I wanted to find the pressure at which Ge5Sn3 (Pm) had a lattice parameter b of 4.3116 Å, to within 0.0030 Å, and ran PET-OMat-S calculations in UPET to find it. The calculations could only be run at 0, 0.5, 1 and 2 GPa.

The starting point was 2 GPa, and the run there gave 4.2692 Å. The result so far was too low, and pressure usually shortens the lattice parameters. That pointed to 0.5 GPa as the next setting, which gave 4.3107 Å. The result was within the tolerance, which ended the search after two runs.